Calculations with PBE in the unnamed code were used to determine the biaxial strain in the (0001) plane at which the static permittivity of AlGa2N3 (R3) reaches 10.7, within 0.1. No settings other than -1.2, 0, +1.2 and +2.4 % were considered in the calculations.

First, a run at +1.2 % is performed, giving 10.4.

The value is too low. Since one run does not show which way to go, a second run is made at 0 %. It gives 10.1.

A linear estimate through the last two results gives about +2.4 %. The closest available setting, +2.4 %, is used next and yields 10.7.

The deviation from the target is within the tolerance. The search was therefore closed.